Using LDA in GPAW, we search 9 crystals that contain niobium for one with a volume per atom of 9.09 Å³, allowing a deviation of 0.50 Å³. Candidates are calculated one at a time.

Before the search begins, the mean atomic mass is known for every candidate. The table lists these values.

<table>
<tr><th>candidate</th><th>structure</th><th>mean atomic mass (u)</th></tr>
<tr><td>HfNbC2</td><td>P4/mmm</td><td>73.9</td></tr>
<tr><td>NbBiCl</td><td>P3m1</td><td>112.4</td></tr>
<tr><td>NbAlRu2</td><td>Heusler</td><td>80.5</td></tr>
<tr><td>TaNbW2O8</td><td>Cmmm</td><td>64.1</td></tr>
<tr><td>NbWS4</td><td>P-3m1</td><td>67.5</td></tr>
<tr><td>NbCu3Te4</td><td>P-43m</td><td>99.2</td></tr>
<tr><td>NbVCN</td><td>P3m1</td><td>42.5</td></tr>
<tr><td>Nb3AsP2</td><td>C2</td><td>69.3</td></tr>
<tr><td>Nb8C3N3</td><td>C222</td><td>58.7</td></tr>
</table>

We can narrow the search with a trend seen in earlier results for crystals that contain niobium: those with a higher mean atomic mass mostly also have a larger volume per atom.

The search starts with NbWS4, which gives 17.58 Å³. The value lies above the target. We therefore choose a crystal with a lower mean atomic mass, namely NbVCN (42.5 u), which gives 9.42 Å³. Since this is close enough to 9.09 Å³, we have found the crystal and stop here after two runs.